Sought: one of 9 crystals of space group Pm-3m with a maximum zone-centre phonon frequency without LO shift of 185.7 cm⁻¹, within 10.0 cm⁻¹. Candidates are calculated one at a time with BLYP in SIESTA. The table gives the mean nearest-neighbour distance of every candidate from earlier calculations.

```
candidate  mean nearest-neighbour distance (Å)
ZnCd3N                                   2.521
Ba3MgO                                   3.074
Sr3MgO                                   2.899
ZnNi3N                                   2.064
Sc3SnB                                   2.550
Mg3ZnN                                   2.340
Ca3MgO                                   2.709
Sc3InB                                   2.567
Sc3PbB                                   2.567
```

Earlier results for crystals of space group Pm-3m show that a larger mean nearest-neighbour distance mostly goes with a lower maximum zone-centre phonon frequency without LO shift. This guides the choice of candidates.

Starting with ZnCd3N gives a maximum zone-centre phonon frequency without LO shift of 355.0 cm⁻¹. Too high. Next is a crystal with a larger mean nearest-neighbour distance: Sr3MgO, at 2.899 Å. It gives 188.2 cm⁻¹. That is close enough to the target, and this crystal is the one looked for.